## Screening films with (010) faces for a given electron affinity

The question was which of these 12 films with (010) faces reaches an electron affinity of 4.23 eV, give or take 0.10 eV. I worked through them one by one with PBEsol in SIESTA. Before these calculations I had relaxed the crystal structures with r2SCAN. For each candidate, the band gap is known from calculations done before:

```
candidate       crystal structure    film  band gap (eV)
AlGa2As2P(010)                 Cm   5.9 Å           0.36
HfO2(010)                  Pca2_1  15.0 Å           3.66
SiO2(010)                      Cc   4.4 Å           5.67
Na2HfZnO4(010)               C2/m   6.3 Å           2.44
BaSnS2(010)                P2_1/c  18.1 Å           1.84
ZrSiGe2O8(010)               Cmmm   9.6 Å           1.71
Lu2Se3(010)                  Immm   5.5 Å           1.86
ZrHfSe4(010)               P2_1/m   5.9 Å           0.61
YSc5N6(010)                  Cmmm   6.8 Å           0.18
Nb2O5(010)                   Pmmn   6.4 Å           1.76
TaVO5(010)                 P2_1/m   3.7 Å           1.81
AlGaAsP(010)                   Cm   5.9 Å           0.39
```

The choice was guided by earlier results on films with (010) faces: those with a larger band gap mostly have a smaller electron affinity.

First up was SiO2(010), at 2.73 eV.

Too low. Next I took HfO2(010), whose band gap is smaller (3.66 eV), and got 3.33 eV.

Joining the last two results with a straight line, I expected the target at a band gap of roughly 0.64 eV. So I took ZrHfSe4(010) (0.61 eV) and got 4.29 eV.

That makes this the crystal I was after, matching 4.23 eV closely enough.